In this example, the biaxial strain in the (0001) plane is sought at which the density of Si6PbC7 (R3m) reaches 4.85 g/cm³, within 0.01 g/cm³. The question is answered by calculations with PET-MAD-S 1.6 in UPET 0.3.1. For this question, the settings at which runs can be carried out are -1.5, -1, -0.5 and 0 %, and no others.

The first run is made at 0 %, and a value of 4.78 g/cm³ is obtained.
The result obtained so far is too low. This can be corrected by using the fact that stretching a crystal usually lowers its density. On that basis −1 % is chosen, giving 4.86 g/cm³.
The result is close enough to the target, 4.85 g/cm³, and no further runs are needed. In total, two runs were made.
For exactly 4.85 g/cm³, a setting of about −0.875 % would be needed, if the runs are interpolated.